Finding the biaxial strain in its plane at which In2SeS (single layer) reaches the wanted minimum direct gap

The question was what biaxial strain in its plane brings the minimum direct gap of In2SeS (single layer) to 2.339 eV, give or take 0.030 eV. I searched for the answer with MS2 in GPAW. Of all the settings, only -1.2, 0, +1.2 and +2.4 % are open to me for runs.

At +2.4 %, the first result was 1.805 eV.
The value from my first run was too low, and that run had used the last setting available in that direction. That left one side only, so I tried 0 % and got 2.226 eV.
A linear estimate from the two latest runs gives about -0.6 %. The nearest available setting is -1.2 %, and there the result was 2.352 eV.
This is close enough to 2.339 eV, and the search ended with that run.